## The density across crystals that contain sulfur: finding a match

We search 10 crystals that contain sulfur for a density of 2.885 g/cm³, allowing a deviation of 0.100 g/cm³. The calculations, one candidate at a time, use rVV10 in the unnamed code. We can use the mean atomic mass, which is already known for all candidates, and which the table below lists.

```
candidate          mean atomic mass (u)
Pt3Se2S4 (P-3m1)                   96.8
GeS2 (Ibam)                        45.6
Zr3TiSe3S5 (P3m1)                  59.9
PdSeS (P2_1/c)                     72.5
KSbTeS (Pmm2)                      80.1
VTeS (P3m1)                        70.2
H3C4S (P2_1/c)                     10.4
InS (P-6m2)                        73.4
SiS2 (Ibam)                        30.7
GeSb2S4 (I-4m2)                    63.5
```

Among crystals that contain sulfur, earlier results show that the density is mostly higher when the mean atomic mass is higher, which gives us a sensible order in which to test the candidates.

1. As a first candidate we take KSbTeS, which gives 4.196 g/cm³.
2. Since we are above the target, the next candidate should have a lower mean atomic mass. We choose GeSb2S4, whose mean atomic mass is 63.5 u, and get 4.361 g/cm³.
3. The rule of thumb fails for GeSb2S4, whose result lies further from the target than before. The mean atomic mass alone does not settle the matter, and we carry on. Since we are above the target, the next candidate should have a lower mean atomic mass. We choose GeS2, whose mean atomic mass is 45.6 u, and get 2.923 g/cm³.

This matches the target of 2.885 g/cm³, so the search stops after three runs.